## Target formation energy for TaW3Se8 (Pmm2): search over the share of W replaced by Mo

The formation energy of TaW3Se8 (Pmm2) is to be brought to -0.70 eV/atom, within 0.01 eV/atom, by choice of the share of W replaced by Mo. Runs at several settings are calculated with r2SCAN+D3(BJ) in GPAW 26.7.0. Runs can be performed at the following settings only: 0, 33.3, 66.7 and 100 %.

First, 33.3 % is tried. This gives -0.73 eV/atom. This lies below the target. To see which way to go, a second run is made at 100 %, which gives -0.80 eV/atom. The last two runs are joined by a straight line, which meets the target at about 5 %. The nearest setting, 0 %, gives -0.70 eV/atom. With this, the target of -0.70 eV/atom is met within the tolerance, and the search is ended.